At which pressure does the density of Cd2SeS (P4/mmm) come to 6.75 g/cm³, within 0.03 g/cm³? Calculations with PBE+D3, carried out in VASP, are used to answer this. Runs are possible at 0, 2, 4, 6 and 8 GPa, and at no intermediate or other setting.

Starting at 6 GPa, the calculation gives 6.90 g/cm³. The result so far is too high, and since pressure raises the density, the setting 2 GPa is the appropriate next step. It gives 6.61 g/cm³. A linear estimate from the last two results places the target at about 3.9 GPa. The closest setting available, 4 GPa, gives 6.76 g/cm³. This is within the tolerance, and the search ends here.